In this exercise, the effective electron mass of 9 crystals that contain tungsten is calculated one candidate at a time, using PBE in CP2K, until one comes within 0.070 mₑ of 0.576 mₑ. Structural relaxation was done beforehand, with PBEsol. For each candidate the band gap is known from earlier work, and the values are shown below.

```
candidate	structure	band gap (eV)
WSO6	P42_12	0.58
WTeO6	P2_1	0.41
WSnO5	Pmn2_1	0.71
SrWS4	I4_1/a	1.16
WSiO5	Pm	2.67
SrWO4	I4_1/a	4.43
SrWSe4	I4_1/a	0.62
W2TeO9	P-3m1	1.85
HfWH2O6	R-3	2.21
```

Previous work on crystals that contain tungsten shows that a larger band gap mostly comes with a larger effective electron mass, which gives us a sensible order in which to try the candidates.

The search begins with WSO6, for which the result is 0.966 mₑ.

This is too high, so the next candidate should have a smaller band gap: WTeO6, with 0.41 eV. It gives 0.553 mₑ.

That matches the target of 0.576 mₑ within the tolerance, and the search is complete after two runs.